The question here is at which biaxial strain in the (001) plane the mean nearest-neighbour distance of Na2MnZnSb2 (P-4m2) reaches 2.9365 Å, within 0.0005 Å, and we answer it with PBE calculations in VASP 6.6.1. Now, runs can be done at 0, +1, +2 and +3 %, but not at any other setting.

We start at +3 %, which gives 2.9416 Å. The value so far is too high, and since stretching a crystal usually moves its atoms apart, the next setting to try is +2 %, which gives 2.9390 Å. Following a straight line through the last two results lands us near +1.0 %. Running at the closest setting, +1 %, we get 2.9362 Å. That is close enough, and with three runs made the search is finished.